Goal: a band gap of 0.52 eV (tolerance 0.08 eV) among 10 crystals that contain sulfur. Method: MS1 in VASP, one candidate per run. All structures used here had first been relaxed with HSE06.

The candidates and their known mean atomic mass are as follows.

| candidate | mean atomic mass (u) |
|---|---|
| TiCu2HgS4 (I-42m) | 62.97 |
| GaCuS2 (I-42d) | 49.35 |
| Mg2Zn2SeS3 (R3m) | 44.32 |
| AlCu2BS4 (I-4) | 36.64 |
| Na2HgSnTe2S2 (Fmm2) | 85.58 |
| BeAg2SiS4 (I-4) | 47.63 |
| Zn2Hg2SeS3 (R3m) | 88.39 |
| Zn2Cd2SeS3 (R3m) | 66.34 |
| BeAg2SiS4 (C2) | 47.63 |
| BeAg2SiS4 (P1) | 47.63 |

To choose among the candidates, I rely on earlier results for crystals that contain sulfur, which show that those with a higher mean atomic mass mostly have a smaller band gap.

I started with Mg2Zn2SeS3 and obtained 2.35 eV. To bring the value down, I picked Zn2Hg2SeS3, with a higher mean atomic mass (88.39 u), and got 0.49 eV. With this result inside the tolerance, I have found the crystal, after two runs.